The task: find one of 12 crystals that contain magnesium whose band gap is 0.53 eV, within 0.10 eV. We calculate candidates one by one with WC in FLEUR MaX-R8.1. Before these calculations we relax all structures with PBEsol. We already know the mean atomic mass for each candidate:

| candidate | mean atomic mass (u) |
|---|---|
| CaMgFeH6 (F-43m) | 14.0 |
| Mg2AsI (R3m) | 62.6 |
| ErMg2 (P6_3/mmc) | 72.0 |
| Mg3ZnO4 (R-3m) | 25.3 |
| Mg6AgAu (P4/mmm) | 56.3 |
| MgMoN2 (P6_3/mmc) | 37.1 |
| MgSiN2 (R-3m) | 20.1 |
| MgCuSb (half-Heusler) | 69.9 |
| MgCd2S3 (P3m1) | 57.6 |
| CaMgSO (R3m) | 28.1 |
| MgCuBi (P4/nmm) | 98.9 |
| MgSe (wurtzite) | 51.6 |

The choice follows a trend from earlier results for crystals that contain magnesium: a higher mean atomic mass mostly comes with a smaller band gap. First we calculate ErMg2. We get 0.00 eV. This is too low. So we pick a crystal with a lower mean atomic mass: Mg2AsI, with 62.6 u. It gives 0.68 eV. A straight line through the last two results puts the target at a mean atomic mass of about 64.7 u. MgCuSb comes nearest among those left, with 69.9 u. It gives 0.00 eV. Compare the remaining candidates with the range from 62.6 u to 69.9 u. The results so far and the search rule put the wanted mean atomic mass inside this range. No untried candidate lies inside it. The search therefore ends without a result. Of the crystals computed, Mg2AsI gives the closest value, 0.68 eV.